The aim was a minimum direct gap of 1.079 eV for Al2Ga3InAs6 (C2), to within 0.010 eV, by adjusting the shear strain between [001] and [010]. The calculations used GLLB-SC in GPAW. These values refer to structures relaxed beforehand with PBE. Runs are possible at 0, +1.8, +3.6 and +5.4 % and at no other settings.

At 0 %, the calculation gives 1.152 eV.

An extreme setting was used first, and the value it produced is too high. The remaining options are all on one side, so the next run is at +1.8 %, with the result 1.079 eV. That is close enough to the target of 1.079 eV, and the search concludes after two runs.